The aim here is to identify, among 10 crystals that contain silver, a crystal whose effective hole mass equals 1.74 mₑ within 0.03 mₑ. Candidates are calculated one after another with r2SCAN in the unnamed plane-wave code.

Previous calculations supply the following values of the band gap for the candidates.

```
candidate    structure  band gap (eV)
LiAl3Ag2Te6       P31m          0.496
TaAgO3           Fd-3m          1.393
Mg2AlAgTe4       I-42m          2.307
InCd2AgSe4       I-42m          0.667
Ag2HIO            Pnma          1.722
Ag2SiSe3        Cmc2_1          0.960
BeAg2SnSe4         I-4          0.872
Zn2AlAgS2O2       Fmm2          0.609
Al2Ag2TeSe3         C2          1.693
LiTa2AgS6           R3          0.999
```

Earlier results for crystals that contain silver show that those with a larger band gap mostly have a larger effective hole mass, and this guides the choice of candidates. The search begins with Zn2AlAgS2O2, whose effective hole mass is calculated to be 0.69 mₑ. To raise the result, the search moves to a larger band gap, selecting Ag2HIO (1.722 eV). The value obtained is 1.73 mₑ. Accordingly, this is the crystal that was looked for, and no further candidates need be examined.